### Finding the biaxial strain in the (100) plane that gives AlAgS2 (I-42d) the right strain normal to the plane

Calculations with r2SCAN in VASP are used to track down the biaxial strain in the (100) plane at which the strain normal to the plane of AlAgS2 (I-42d) comes to 1.45 %, allowing a margin of 0.30 %. Runs are available at -2, -1, +1 and +2 % and at no other settings.

Starting at -2 %, the calculation returns 2.64 %.

It is known that a crystal that is stretched in a plane usually gets thinner across it. Since the value found so far is too high, the search shifts accordingly to -1 %, where the result is 1.32 %. With that, the target of 1.45 % is met within the tolerance, and two runs turned out to be enough.